## Matching a target density within crystals that contain cobalt

From 9 crystals that contain cobalt, find one with a density of 8.0 g/cm³, to within 0.3 g/cm³. Candidates are calculated singly with PBEsol in VASP 6.6.1.

Already available for every candidate is its mean atomic mass:

```
candidate    structure  mean atomic mass (u)
Fe2CoNi3Pt2       Pmm2                  92.1
CoNiSi2Ge2        P4mm                  53.2
Cs4LiCoBr8      P4/mmm                  88.3
Co4PdPt5          P4/m                 131.8
Co7Ru           P4/mmm                  64.2
TiCoBi2O6        Fm-3m                  62.1
Fe4CoNi5Ru2       I4mm                  64.8
CoNiCu2           P4mm                  61.2
MnCoB2          Pmn2_1                  33.9
```

Earlier results for crystals that contain cobalt show that those with a higher mean atomic mass mostly have a higher density. This guides the choice of the next candidate. The search begins with Co7Ru, which gives 10.0 g/cm³. Since the value is too high, the search moves to a lower mean atomic mass. The choice is CoNiSi2Ge2 (53.2 u), which gives 6.4 g/cm³. A straight line through the last two results puts the target at a mean atomic mass of about 58.1 u. Of the crystals left, CoNiCu2 comes nearest (61.2 u) and gives 9.4 g/cm³. Based on the results so far and the search rule, the mean atomic mass of the wanted crystal should lie between 53.2 u and 61.2 u. None of the untried candidates has a value there, so the search stops without a result. The closest value, 9.4 g/cm³, belongs to CoNiCu2.